To find at which biaxial strain in its plane the mean nearest-neighbour distance of PbO (single layer) comes to 2.3655 Å, within 0.0010 Å, we ran calculations with PBE in VASP 6.6.1. Calculations can be run only at the following settings: 0, +0.75, +1.5 and +3 %.

Starting at 0 %, the calculation gives 2.3519 Å.
So far the result is too low. It is known that stretching a crystal usually moves its atoms apart, and this points to +1.5 % as the next setting. That run gives 2.3657 Å.
This meets the tolerance, and no further runs are needed.